The task is to find the share of Sb replaced by As at which InSb (I-4m2) has a lattice parameter a of 5.714 Å, within 0.020 Å. The runs use PET-MAD-S 1.6 in UPET 0.3.1. Runs can be made only at 0, 25, 50, 75 and 100 %. Settings in between cannot be run.

The search begins at 25 %, with a result of 5.760 Å. Too high. A single run cannot tell which way to go. The next run is at 75 %: 5.559 Å. The target lies between the results at 25 % and 75 %. The next run is at 50 %, between them. It gives 5.678 Å. The target of 5.714 Å sits between two neighbouring settings, 25 % and 50 %. Neither result is within the tolerance. The best available choice is 50 %, which gives 5.678 Å. A linear estimate places the target at about 39 %.

Below is every run from the text above, in the order of calculation.

```
share replaced (%)  a (Å)
25                  5.760
75                  5.559
50                  5.678
```